Targeting a prescribed mean nearest-neighbour distance of SrO (rock salt) via the strain along [111] under uniaxial stress

The target is a mean nearest-neighbour distance of 2.568 Å ± 0.001 Å for SrO (rock salt). The strain along [111] under uniaxial stress is varied and each setting is evaluated with r2SCAN+D4 in the unnamed code. Calculations are available only at the following settings: -2.4, -1.6, -0.8 and 0 %.

The first setting, -2.4 %, yields 2.565 Å. The result so far is too low. Given that stretching a crystal usually moves its atoms apart, -0.8 % is chosen next and yields 2.571 Å. From a straight line through the last two runs, the target lies at about -1.60 %. The run at -1.6 %, the closest available setting, gives 2.568 Å. The target of 2.568 Å is thus reached within tolerance after three runs.

The following table gives each run described above, in the order in which it was made.

<table>
<tr><th>strain (%)</th><th>mean nearest-neighbour distance (Å)</th></tr>
<tr><td>-2.4</td><td>2.565</td></tr>
<tr><td>-0.8</td><td>2.571</td></tr>
<tr><td>-1.6</td><td>2.568</td></tr>
</table>